Which of these 14 crystals that contain gallium has a band gap of 1.94 eV, within 0.10 eV? Each candidate is calculated in turn, with LDA (VWN) in FLEUR. The geometries come from an earlier relaxation with PBEsol.

Candidates and their known mean atomic mass:

```
candidate       structure  mean atomic mass (u)
LiGaSe2             P-4m2                 58.65
Ga2TeS2            I4_1md                 66.23
GaAlSb2             P-4m2                 85.06
AlGaInP3             P3m1                 50.74
ZnGaAu       half-Heusler                110.69
ScGaO3                R3c                 32.54
LuGa2InO6              R3                 52.52
GaIn3Sb2As2          P3m1                100.94
Mn2AlGaGe2           P4mm                 58.64
Mg4GaSb              R-3m                 48.12
YGa2InO6            P-3m1                 43.92
Zn3Ga2Ag3           P-6m2                 82.40
Ga2Au        antifluorite                112.14
GaInS2             Pmn2_1                 62.17
```

In crystals that contain gallium, the band gap is mostly smaller where the mean atomic mass is higher. Earlier results show this, and we use it to choose.

1. Start with Mn2AlGaGe2. Result: 0.00 eV.
2. The result is below the target. So the next pick is ScGaO3, with a lower mean atomic mass of 32.54 u. It gives 3.87 eV.
3. From the last two results, a straight line gives a mean atomic mass of about 45.56 u. The candidate YGa2InO6, at 43.92 u, is nearest. It gives 1.87 eV.

The tolerance is met, so this is the crystal we wanted.